The search is for a crystal among 11 crystals that contain zinc whose minimum direct gap is 2.1 eV, within 0.1 eV. Candidates are calculated one at a time with rSCAN in Quantum ESPRESSO. All structures used here had first been relaxed with r2SCAN. For all candidates, the mean atomic mass is known beforehand. It is listed below.

\begin{tabular}{lrr}
\hline
candidate & structure & mean atomic mass (u) \\
\hline
CaZn3O4 & Amm2 & 37.53 \\
ZnCS3 & R-3c & 34.71 \\
MgTi2ZnO6 & C2/c & 28.14 \\
ZnS & zinc blende & 48.72 \\
ZnAu2SiS4 & I-42m & 76.96 \\
Zn3CdO4 & Amm2 & 46.57 \\
Zn2CdO3 & Cm & 48.53 \\
MgZnO2 & P3m1 & 30.42 \\
LiZnP & half-Heusler & 34.43 \\
MgZnCdO3 & Cm & 41.68 \\
MgZn3O4 & P3m1 & 35.56 \\
\hline
\end{tabular}

Since earlier results for crystals that contain zinc mostly pair a higher mean atomic mass with a smaller minimum direct gap, the candidates are chosen accordingly. First, MgTi2ZnO6 is calculated. Its minimum direct gap comes out as 4.2 eV. The result is too high. The next candidate therefore has a higher mean atomic mass: Zn2CdO3, at 48.53 u, which gives 0.6 eV. A straight line through the last two results puts the target at a mean atomic mass of about 40.03 u. Among the crystals left, MgZnCdO3 comes nearest, with 41.68 u, and it gives 1.2 eV. A linear estimate from the last two results places the target near a mean atomic mass of 31.40 u. The closest remaining candidate is MgZnO2, at 30.42 u, which yields 2.3 eV. A straight line through the last two results suggests a mean atomic mass near 32.47 u. LiZnP, at 34.43 u, is the nearest remaining candidate and yields 2.1 eV. With this result the search is complete after five runs, and this crystal is the one sought.